Finding the biaxial strain in the (001) plane at which Si2SnO6 (C222) reaches a target strain normal to the plane

We want the biaxial strain in the (001) plane at which Si2SnO6 (C222) has a strain normal to the plane of −1.682 %. A tolerance of 0.300 % is allowed. The runs use rigid-ion Morse in LAMMPS. The setting is limited to a fixed set. It can take -2.4, -1.2, +1.2 and +2.4 %, and nothing in between.

First run: −2.4 %. Result: 3.150 %. The value so far is too high. Since a crystal that is stretched in a plane usually gets thinner across it, the next setting is +1.2 %. It gives −1.647 %. This meets the target of −1.682 %. The search took two runs.